Search over pressure for LaTaP2Cl2 (R-3m). Target lattice parameter a: 4.674 Å within 0.003 Å. Each run is an r2SCAN calculation in the unnamed plane-wave code. The available settings are 0, 2, 4 and 6 GPa. No others can be run.

The search starts at 2 GPa, which gives 4.695 Å. Pressure usually shortens the lattice parameters. The value so far is too high. So 4 GPa is tried next. It gives 4.675 Å. This lies within the tolerance. The search ends.